# Search over biaxial strain in the (001) plane for the target density of La2Al2GaAs (Imm2)

At which biaxial strain in the (001) plane does the density of La2Al2GaAs (Imm2) reach 5.337 g/cm³, within 0.008 g/cm³? We answer this with PET-OMat-S calculations in UPET 0.3.1. Our setup supports runs at 0, +0.8, +1.6 and +2.4 % only.

At 0 %, the first calculation yields 5.509 g/cm³. The value so far is too high. Since stretching a crystal usually lowers its density, the search moves to +1.6 %, which gives 5.398 g/cm³. The last two runs, joined by a straight line, point to roughly +2.48 %. At +2.4 %, the nearest available setting, the result is 5.340 g/cm³. That is within the tolerance, which ends the search after three runs.